**B3AsP2 (Pmm2): finding the pressure that gives the wanted mean nearest-neighbour distance**

For B3AsP2 (Pmm2), which pressure gives a mean nearest-neighbour distance of 1.93 Å? A result within 0.01 Å counts. We find out with PET-OMat-S in UPET 0.3.1. Pick from 0, 4, 8 and 16 GPa. Those are the only settings we can run.

At 0 GPa, the first run gives 1.99 Å. The last value was too high. Since pressure usually brings the atoms closer together, the right move is toward 4 GPa. The result there is 1.97 Å. The last step helped but did not reach the target. We go further, to 8 GPa. It gives 1.95 Å. We moved in the right direction but fell short. So we go on to 16 GPa. It gives 1.93 Å. That is within the tolerance, so the search stops here.